Which of 11 crystals that contain gold has an elastic constant C12 of 133.8 GPa, within 5.0 GPa? To answer this, we run PBE calculations in GPAW 26.7.0, one candidate at a time. Earlier calculations supply the volume per atom for all candidates, and I list them here.

| candidate | structure | volume per atom (Å³) |
|---|---|---|
| LuAu | CsCl type | 22.1 |
| CsRbAu2 | Heusler | 39.7 |
| MgAuSn | half-Heusler | 22.9 |
| Ti3Au | Cu3Au type | 16.9 |
| Ni2AuSn | Heusler | 14.9 |
| RbNaAu2 | Heusler | 30.4 |
| ZrCu2Au | Heusler | 15.7 |
| ScAuSn | half-Heusler | 23.0 |
| Ag3Au | Cu3Au type | 17.8 |
| LuAuSn | half-Heusler | 24.6 |
| RbKAu2 | Heusler | 34.8 |

Earlier results for crystals that contain gold show that those with a larger volume per atom mostly have a lower elastic constant C12. I use this to guide the choice.

For the first candidate, Ni2AuSn, we obtain 146.7 GPa. Because the result is too high, we move to a larger volume per atom and choose Ti3Au (16.9 Å³). Its result is 118.7 GPa. From a linear estimate based on the last two results, we expect the target near a volume per atom of 15.8 Å³. The nearest remaining candidate is ZrCu2Au, at 15.7 Å³, which yields 132.4 GPa. The search stops here, after three runs, because this crystal meets the target closely enough.